## Matching of a target transverse speed of sound within a set of crystals that contain selenium

Which of 14 crystals that contain selenium has a transverse speed of sound of 1.653 km/s, to within 0.060 km/s, is determined by calculating one candidate after another with LDA in CP2K.

The table below summarizes the mean atomic mass of each candidate, which does not need to be calculated.

```
candidate	mean atomic mass (u)
GeSnSeS (P3m1)	75.59
Sb4TeSe5 (Cm)	100.95
Hg4TeSe3 (Pmm2)	145.86
In2CuAsSe2 (I-4m2)	87.67
Zn4TeSe3 (Pmm2)	78.25
As4Te4SeS (P2/m)	92.11
Hg4TeSe3 (P3m1)	145.86
Cd2TeSe (P-4m2)	107.85
Ca2TeSe (P4/mmm)	71.68
Hg5Se2S3 (R3m)	125.71
ScSbTe2Se (R3m)	100.18
Cd4TeSe3 (Pmm2)	101.77
HgGeTeSe (P4/mmm)	119.95
Ge2SeS (R-3m)	64.07
```

The choice of the next candidate was guided by earlier results for crystals that contain selenium, according to which the transverse speed of sound mostly falls as the mean atomic mass rises.

1. The search is started with As4Te4SeS, which gives 2.056 km/s.
2. With the result above the target, Cd2TeSe is selected next for its higher mean atomic mass of 107.85 u. This yields 1.625 km/s.

As this value lies within the tolerance of the target, the search among the crystals was concluded with this candidate.